**Finding the strain along [001] under uniaxial stress that gives Ga3SbAs2 (Cm) a chosen uniaxial stress**

Aim of this experiment: find the strain along [001] under uniaxial stress that brings the uniaxial stress of Ga3SbAs2 (Cm) to 1.44 GPa (tolerance 0.10 GPa). Method: PBE, as implemented in GPAW. Keep in mind that calculations are possible at -1.6, -0.8, +0.8 and +1.6 % and at no other settings.

We begin with +0.8 %, which yields 0.72 GPa. Known from physics: more stretching needs more tensile stress. With the current value too low, the search moves to +1.6 % and obtains 1.43 GPa. The result is within the tolerance, which completes the search. In total we made two runs.